The aim is to find the biaxial strain in the (001) plane at which Ni2Pd2SiGe3 (Pm) has a density of 8.25 g/cm³, to within 0.01 g/cm³. Each run uses PBEsol in VASP. The accessible settings are limited to 0, +1, +2 and +3 %.

Starting at 0 %, the calculation returns 8.43 g/cm³. So far the result is too high. It is known that stretching a crystal usually lowers its density. The search therefore moves to +1 %, which gives 8.36 g/cm³. A linear estimate from the last two results puts the target near +2.6 %. The closest setting available, +3 %, gives 8.24 g/cm³. This meets the tolerance. The search is complete.